## Biaxial strain in the (001) plane and the volume per atom of Al2Ga2InAs5 (I-4m2)

Target: a volume per atom of 25.38 Å³ for Al2Ga2InAs5 (I-4m2), within 0.03 Å³. Variable: biaxial strain in the (001) plane. Method: SevenNet-l3i5 in SevenNet 0.13.0. Only the following settings are available: 0, +1, +2 and +3 %.

A first calculation at +1 % yields 25.16 Å³.

Because stretching a crystal usually gives it more volume and the current value is too low, the next setting to try is +2 %. This yields 25.37 Å³.

The target was 25.38 Å³. This result is within the tolerance, so the search ends.